## A target density among crystals of space group R3m

We want to find, among 13 crystals of space group R3m, a crystal whose density is 5.22 g/cm³, allowing 0.20 g/cm³. The density is calculated for one candidate after another with MACE-MPA-0+D3(BJ) in MACE 0.3.16. The mean atomic mass is already known for each candidate, as listed below.

```
candidate	mean atomic mass (u)
GaAlAs2	61.6
Bi2Sb2Te3Se3	128.1
Mg5Zn3O8	27.9
AlSe	53.0
KNbS3	45.6
WS2	82.7
CuSiAsS	49.7
MgGa2O4	32.5
SbAsTe2Se	106.2
Cd2PbI6	132.6
GaInSe2	85.6
Ga3B2SbAs4	65.2
GaAlP2	39.7
```

Earlier results for crystals of space group R3m show that those with a higher mean atomic mass mostly have a higher density, and this guides the choice.

Our first choice is WS2. The result is 7.77 g/cm³. Since the value is too high, we pick a candidate with a lower mean atomic mass. That is Mg5Zn3O8, at 27.9 u, which yields 4.83 g/cm³. Treating the last two results as lying on a straight line, we expect the target near a mean atomic mass of 35.2 u. We take MgGa2O4, whose mean atomic mass of 32.5 u is closest, and get 5.18 g/cm³. The search is complete after three runs, since this crystal meets the requirement.